Screening crystals of space group Amm2 for a crystal with a given mean nearest-neighbour distance

We screen 10 crystals of space group Amm2 for a mean nearest-neighbour distance of 2.61 Å, allowing 0.02 Å, with sequential PET-OMAD-S calculations in UPET 0.3.1. We list the known mean atomic mass of the candidates below.

| candidate | mean atomic mass (u) |
|---|---|
| BaCaZr2O6 | 45.59 |
| TaMoSi3Ge | 72.30 |
| Al2In2As3N | 65.30 |
| YNbSi4 | 49.03 |
| TaVSi4 | 57.37 |
| W2Si3Ge | 87.43 |
| SrZrO3 | 45.37 |
| In2Cu3Sb | 90.34 |
| Cs2SnPbBr5Cl | 102.67 |
| Ag5PS4Cl2 | 64.12 |

The choice follows a trend from earlier results: among crystals of space group Amm2, a higher mean atomic mass mostly comes with a larger mean nearest-neighbour distance. The search begins with TaVSi4, which yields 2.50 Å. To bring the value up, we move to Al2In2As3N, which has a higher mean atomic mass (65.30 u). Its result is 2.26 Å. The result for Al2In2As3N moves away from the target, against the rule of thumb, so the mean atomic mass is not all that counts. We continue the search. A higher mean atomic mass should raise the result, so we calculate In2Cu3Sb, with 90.34 u, and find 2.64 Å. A straight line through the last two results puts the target at a mean atomic mass of about 88.36 u. Of the remaining candidates, W2Si3Ge comes closest (87.43 u) and gives 2.61 Å. This crystal fulfils the criterion, which concludes the search.